ZnTe (zinc blende), volume per atom. Want 29.5 Å³, within 0.5 Å³. Will scan share of Te replaced by S. PBE calculations in SIESTA 5.4.2. We can compute at 0, 25, 50, 75 and 100 % and at no other settings.

Run 1, at 75 %, gives 22.1 Å³. Too low. Probe at 100 % to find the direction. It gives 20.0 Å³.

Wrong way. Tried the other side, at 50 %: 24.4 Å³. Still short of target. Pushed on to 0 %. Result is 29.3 Å³. Close enough to 29.5 Å³. Search done after four runs.